At what thickness of a film with (11-20) faces does RbSbF6 (R-3) have a mean nearest-neighbour distance of 2.012 Å, within 0.001 Å? This is determined by calculation, using PBEsol in the unnamed code. Only the settings 3.9, 7.7, 11.6 and 15.5 Å are available for calculation.

At 11.6 Å the result is 2.032 Å. The value is above the target. With only one point the direction is unknown, so we tried 7.7 Å, which gives 2.023 Å. The change was in the right direction but insufficient, so we went on to 3.9 Å, which gives 2.012 Å. The value falls within tolerance, which concludes the search after three runs.